A screen of crystals of three elements for a given volume per atom

We look for a volume per atom of 12.653 Å³, within 0.800 Å³, among 12 crystals of three elements. Each candidate is calculated separately. The method is r2SCAN, the unnamed program.

For each candidate we already know the mean atomic mass:

| candidate | structure | mean atomic mass (u) |
|---|---|---|
| GaInTe3 | R32 | 113 |
| Nb6CoRh | P-4m2 | 90 |
| ZrGeO4 | Pmn2_1 | 38 |
| Zn2TeSe | P2 | 84 |
| Pb4TeSe3 | R3m | 149 |
| Lu3MgO | Pm-3m | 113 |
| FeCu3Se4 | P-43m | 70 |
| NiAsO4 | I4_1md | 33 |
| Gd2SbO2 | I4/mmm | 94 |
| Ga2CO | R3m | 42 |
| CoMoSi2 | P4/mmm | 53 |
| Zr3TiO8 | I-42m | 37 |

For crystals of three elements, earlier results link mean atomic mass and volume per atom. Where the mean atomic mass is higher, the volume per atom is mostly larger too. This helps us pick candidates. The first candidate is Lu3MgO. Its volume per atom comes out as 20.547 Å³. The value is above the target. Next comes Zn2TeSe, whose mean atomic mass is lower at 84 u. The result is 23.216 Å³. This goes against our guide. The result for Zn2TeSe is further from the target. Clearly the mean atomic mass does not decide everything. The search goes on. Since the result was above the target, I moved to a lower mean atomic mass and tried NiAsO4 (33 u), which gave 9.250 Å³. The straight line through the last two results reaches the target at a mean atomic mass of about 45 u, and Ga2CO (42 u) is closest among those left. It gives 12.332 Å³. The result is close enough to 12.653 Å³, and the search stops here.